## BN (P6_3/mmc): minimum direct gap against biaxial strain in the (0001) plane

We look for the biaxial strain in the (0001) plane at which BN (P6_3/mmc) has a minimum direct gap of 4.06 eV. A deviation of up to 0.02 eV is accepted. Each run is an r2SCAN calculation with VASP. We did not relax the structures again here. They had already been relaxed with rev-vdW-DF2. Runs are only possible at -2, -1, 0, +1 and +2 %.

We start at -1 %. The result is 4.25 eV. This is too high. One run does not show which way to go, so we try -2 % next. It gives 4.33 eV.

The last two runs suggest, by a straight line, a setting of about +1.4 %. The closest we can use is +1 %. It gives 4.07 eV. That is within the tolerance of the target. The search ends here.